Calculations with non-SCC DFTB in DFTB+ 25.1 determine the biaxial strain in the (0001) plane at which the minimum optical phonon frequency of Si3N4 (P6_3/m) comes to 106 cm⁻¹, within 2 cm⁻¹. Settings other than -2.4, -1.2, 0, +1.2 and +2.4 % are not available.

At 0 %, the first result is 133 cm⁻¹. The value is too high. With only one run, the direction is unknown, so +1.2 % is tried next and gives 143 cm⁻¹.

A linear estimate from the last two runs puts the target near −3.2 %. The closest setting available is −2.4 %, which gives 107 cm⁻¹. The target 106 cm⁻¹ is met within the tolerance, which ends the search after three runs.